**Screening crystals that contain aluminium for a specified Debye temperature**

To find a crystal with a Debye temperature of 244 K, within 10 K, among 12 crystals that contain aluminium, the candidates are calculated successively with PET-OMat-S in UPET.

The following table lists the candidates together with their known mean atomic mass.

```json
[
  {"candidate": "Ti2AlN3", "structure": "C2/m", "mean atomic mass (u)": 27},
  {"candidate": "AlPtMo6", "structure": "Pm-3", "mean atomic mass (u)": 100},
  {"candidate": "YAlPt", "structure": "P-62m", "mean atomic mass (u)": 104},
  {"candidate": "YHfNbAl", "structure": "Pmm2", "mean atomic mass (u)": 97},
  {"candidate": "Hf2Nb2AlN5", "structure": "I4/mmm", "mean atomic mass (u)": 64},
  {"candidate": "ZrHfTiAlN", "structure": "Pmma", "mean atomic mass (u)": 72},
  {"candidate": "Al2GaInSb3As", "structure": "Pm", "mean atomic mass (u)": 85},
  {"candidate": "Al2Co5Cu3", "structure": "Pm", "mean atomic mass (u)": 54},
  {"candidate": "NbAlNiCu", "structure": "P4mm", "mean atomic mass (u)": 61},
  {"candidate": "Al6Cu3PtRu2", "structure": "P4/mmm", "mean atomic mass (u)": 62},
  {"candidate": "AlGa6P4N3", "structure": "R3m", "mean atomic mass (u)": 44},
  {"candidate": "Al3Cu3Ru4", "structure": "Cm", "mean atomic mass (u)": 68}
]
```

The choice is guided by a trend in earlier results for crystals that contain aluminium: those with a higher mean atomic mass mostly show a lower Debye temperature.

The first calculation, for NbAlNiCu, gives a Debye temperature of 421 K. Being too high, this value points to a crystal with a higher mean atomic mass. Al2GaInSb3As, with 85 u, is calculated next and gives 254 K. With this value, the crystal meets the target of 244 K and the search is complete after two runs.